Adjustment of biaxial strain in the (0001) plane to reach the required in-plane stress of Tm (hcp)

Target: an in-plane stress of -1.12 GPa for Tm (hcp), tolerance 0.20 GPa. Variable: biaxial strain in the (0001) plane. Calculations: LDA in VASP. The set of permitted settings is -3, -1.5, +1.5 and +3 %. Runs outside this set are not possible.

Run 1 at -3 %: -2.76 GPa. The current value is too low. Since more stretching needs more tensile stress, the next run uses +1.5 %. It gives 1.14 GPa. By a linear estimate, the target lies at about -1.1 %. Running at the nearest available setting, -1.5 %, gives -1.25 GPa. The target of -1.12 GPa is met within tolerance, and the search stops here.